## Target density among crystals of three elements

Goal: a density of 8.53 g/cm³, within 0.20 g/cm³, among 9 crystals of three elements. One candidate per run, calculated with r2SCAN in VASP 6.6.1. Each candidate is listed with its known mean atomic mass:

```
candidate  structure  mean atomic mass (u)
Ca2GeO4         Pbam                    31
Ge3SnS4         C2/m                    58
IrMoO5          Amm2                    53
PtW2Ge5       P4/mmm                   116
In3CoNi2        Cmmm                    87
Ti2SnC      P6_3/mmc                    57
Li2Ta4O11       R-3c                    54
NiPdSi          Amm2                    64
La2YCd3        P-3m1                   117
```

Earlier results for crystals of three elements indicate that those with a higher mean atomic mass mostly have a higher density, and the search uses this. IrMoO5 comes first and gives 6.69 g/cm³. This is too low, so the next candidate has a higher mean atomic mass: In3CoNi2, with 87 u. It gives 8.47 g/cm³. This crystal is the one sought, and the search ends.